## Finding the strain along [100] under uniaxial stress at which LaYAl2O6 (I-42m) reaches a target minimum direct gap

Sought: the strain along [100] under uniaxial stress that brings the minimum direct gap of LaYAl2O6 (I-42m) to 3.621 eV, within 0.006 eV. Each run uses PBEsol in VASP. The available settings are -1.6, -0.8, 0, +0.8 and +1.6 %. No other setting can be run.

The first run, at -1.6 %, gives 3.489 eV. The search began at the limit of the available settings, and the result there was too low. With only one direction left open, the next run took 0 % and returned 3.606 eV.

The result moved the right way, though not far enough. At +0.8 %, the next run gives 3.621 eV. This is within the tolerance. The search is complete after three runs.